For ZnTe (zinc blende) I wanted the biaxial strain in the (001) plane at which the mean nearest-neighbour distance reaches 2.6666 Å, within 0.0006 Å. I searched for it with PBE calculations in Quantum ESPRESSO 7.5. The settings are limited to -1.5, -1, -0.5 and 0 %, so any run has to use one of them.

My first run was at -0.5 %. It gave 2.6706 Å.

The value so far is too high. Since stretching a crystal usually moves its atoms apart, I moved to -1 %, which gave 2.6666 Å.

Since this lies within the tolerance, no further runs were needed. The search took two runs in total.